The aim here is to find the pressure at which LuAl2BiO6 (Fm-3m) has a band gap of 4.783 eV, give or take 0.010 eV. Each run uses PBE0@PBE in GPAW. For the record, PBEsol was used to relax the crystal structures before these values were calculated. The available settings are limited to 0, 3, 6 and 9 GPa.

We start at 0 GPa, which gives 4.651 eV.

Run one used an extreme setting, and its value was too low. That leaves settings on one side only, and 6 GPa comes next, giving 4.785 eV.

Close enough to 4.783 eV, so no further runs are needed.

An interpolation between the runs puts the exact value of 4.783 eV at about 5.91 GPa.